**Searching crystals of space group Cm for a given formation energy**

Among 12 crystals of space group Cm, we seek a formation energy of -0.7732 eV/atom, within 0.0400 eV/atom. Each trial is one PET-OMAD-S+D3(BJ) calculation in UPET 0.3.1.

The mean atomic mass of each candidate is already known:

```
candidate	mean atomic mass (u)
ScAl2GaB2N6	23
Al2Ga3InN6	38
AlGaIn3As5	82
Al5GaP4N2	30
Mo4TeSe4S3	77
Al3SbAsP	51
Ga5SbAs2P2	68
W3MoSe2S6	83
BiSb5Te6Se3	121
Y4ScInN6	50
ScB7N8	15
Al2InN3	35
```

For crystals of space group Cm, earlier results show that those with a higher mean atomic mass mostly have a higher formation energy, so the choice follows mean atomic mass.

First, BiSb5Te6Se3. Its formation energy comes out as -0.2001 eV/atom. To bring the value down, we choose a lower mean atomic mass. AlGaIn3As5 has 82 u and gives -0.1925 eV/atom. AlGaIn3As5 goes the wrong way, contrary to the rule of thumb. So mean atomic mass is not the whole story. We go on. Since the value is too high, Al2Ga3InN6 follows, its mean atomic mass being lower at 38 u. It yields -0.8322 eV/atom. This is too low, so a crystal with a higher mean atomic mass comes next: Y4ScInN6, with a mean atomic mass of 50 u. It gives -1.6730 eV/atom. Against the rule of thumb, Y4ScInN6 lands further from the target. Clearly mean atomic mass alone does not decide, and we continue. Since the value is too low, Mo4TeSe4S3 follows, its mean atomic mass being higher at 77 u. It yields -0.7783 eV/atom. This is the crystal sought, found after five runs.